The task is to find the biaxial strain in the (001) plane at which Mg4HfTiO8 (P222_1) has a mean nearest-neighbour distance of 1.9985 Å, within 0.0007 Å. I use SevenNet-0 in SevenNet for the calculations. For this exercise, runs are possible at 0, +0.8, +1.6 and +2.4 % only.

My first run, at +0.8 %, gives 1.9972 Å. The current result is too low. I use the fact that stretching a crystal usually moves its atoms apart to choose the side, and run +2.4 %. The result is 2.0045 Å. +0.8 % and +2.4 % enclose the target, so +1.6 % comes next. It gives 2.0008 Å. Neither +0.8 % nor +1.6 % gives a result within the tolerance, although they are neighbours and 1.9985 Å lies between their results. There is no setting in between to try. The closest is +0.8 %, at 1.9972 Å, and a straight line between the two results suggests about +1.09 %.